The question was which of 14 crystals of space group Pmc2_1 has a mean nearest-neighbour distance of 2.34 Å, within 0.02 Å. The mean nearest-neighbour distance was calculated with PBEsol in the unnamed plane-wave code, for one candidate at a time. The following table lists the mean atomic mass of each candidate, as already known:

```
candidate	mean atomic mass (u)
SrSc2NbO6	36.6
WSnO5	54.6
Ni2SiGe	54.5
GaAlAs2	61.6
AlCdNO	42.3
In2PN	68.7
MgZnO2	30.4
ScMnNi2P2	46.5
MnCrAs2	64.2
Pt2MoSi3	95.1
Pt2SiGe	122.7
NiPtGe2	99.8
Pd2SiGe	78.4
VCrAs2	63.2
```

Earlier results for crystals of space group Pmc2_1 show that those with a higher mean atomic mass mostly have a larger mean nearest-neighbour distance, and this was used to guide the choice of candidates. The first candidate taken was Pd2SiGe, and its mean nearest-neighbour distance came out as 2.45 Å. Too high a result was obtained, and the next candidate, MnCrAs2, was picked for its lower mean atomic mass of 64.2 u. Its result is 2.35 Å. The tolerance is met, so this is the crystal that was being looked for.